**Adjusting biaxial strain in the (100) plane to reach a chosen density in HfTi4N5 (I4/m)**

This search looks for the biaxial strain in the (100) plane at which HfTi4N5 (I4/m) reaches a density of 7.616 g/cm³, within 0.030 g/cm³. I ran the calculations with PBEsol in GPAW 26.7.0. In this setup, runs are possible only at -4.5, -3, -1.5 and 0 %.

At -3 %, the first result was 7.767 g/cm³. The last value was too high. Because stretching a crystal usually lowers its density, I chose 0 % for the next run, and it gave 7.435 g/cm³. The linear estimate from the two latest runs is -1.6 %. Taking the nearest setting, -1.5 %, I obtained 7.598 g/cm³. The result lies within the tolerance of the target, so no further runs are needed.